Here we search for a volume per atom of 22.1 Å³, within 0.8 Å³, among 11 crystals that contain nitrogen. Candidates are calculated one at a time with PET-MAD-S 1.6+D3(BJ) in UPET 0.3.1. The following table gives the known mean atomic mass for each candidate.

| candidate | mean atomic mass (u) |
|---|---|
| ZnGeN2 (P2_1/c) | 41.51 |
| Ba6BiAsN2 (Fm-3m) | 113.59 |
| AlB7P4N4 (Pmm2) | 17.66 |
| Ga5InN6 (R3) | 45.62 |
| In3AsPN (Imm2) | 77.39 |
| Sc4InN5 (C2/m) | 36.47 |
| HfTiN2Cl2 (P2_1/m) | 54.21 |
| Y2AlGa2InN6 (P1) | 45.26 |
| ZnSiN2 (R3m) | 30.37 |
| BaSrH3Se6N (P-62c) | 59.65 |
| Ba3AsN (Pm-3m) | 100.18 |

Among crystals that contain nitrogen, earlier results show the volume per atom mostly rising with the mean atomic mass: a higher mean atomic mass usually means a larger volume per atom. This guides the search.

1. The first candidate is HfTiN2Cl2, and its volume per atom comes out as 18.0 Å³.
2. The result is below the target. We therefore pick a crystal with a higher mean atomic mass, In3AsPN (77.39 u), and get 22.3 Å³.

This is within the tolerance, so this crystal is the one we were looking for.